Among 15 crystals that contain arsenic, which one has an effective hole mass of 1.086 mₑ to within 0.040 mₑ? We calculate the effective hole mass with r2SCAN in GPAW 26.7.0, taking one candidate at a time. Earlier calculations provide the minimum direct gap of every candidate. These values are collected in the following table.

| candidate | structure | minimum direct gap (eV) |
|---|---|---|
| Zn2Ge2AsP3 | C2 | 1.5 |
| Tl3AsO3 | R3m | 2.2 |
| AlGaIn2As4 | Cm | 0.7 |
| Ag3AsO3 | R3c | 2.4 |
| GaB5As6 | Pmm2 | 0.7 |
| Ga5In2As7 | Cm | 0.6 |
| Ga5InAs3P3 | P3m1 | 1.2 |
| Al5InSb5As | Cm | 1.0 |
| Al2InSbAs2 | I-4m2 | 1.1 |
| Al3As2P | I-4m2 | 2.2 |
| ZnSiAs2 | I-42d | 1.4 |
| AlGa2As2P | I-4m2 | 1.8 |
| Ga4InAs5 | I-4 | 0.7 |
| Ga4SbAs3 | Pmm2 | 0.5 |
| Tl3AsS3 | R3m | 1.4 |

We know from earlier results that, within crystals that contain arsenic, a larger minimum direct gap usually comes with a larger effective hole mass, and we let this guide the choice.

1. Starting with AlGa2As2P, we obtain an effective hole mass of 0.204 mₑ.
2. This is too low, so the next candidate should have a larger minimum direct gap. We take Ag3AsO3, with a minimum direct gap of 2.4 eV, and obtain 1.094 mₑ.

This value lies within the tolerance of the target, so this crystal is the one we were looking for.